To see at which pressure VB2 (P6/mmm) attains a linear thermal expansion coefficient at 300 K of 5.38 ×10⁻⁶/K, within 0.06 ×10⁻⁶/K, we run a sequence of calculations with PBEsol in Quantum ESPRESSO 7.5. The calculations are limited to a fixed set of settings, namely 0, 5, 10 and 15 GPa, and no values in between are available.

The first calculation is done at 10 GPa. It gives 4.58 ×10⁻⁶/K. The result lies below the target, and one run alone does not tell us the direction. At 0 GPa we get 5.38 ×10⁻⁶/K. That lies within the tolerance of the target, so the search ends here.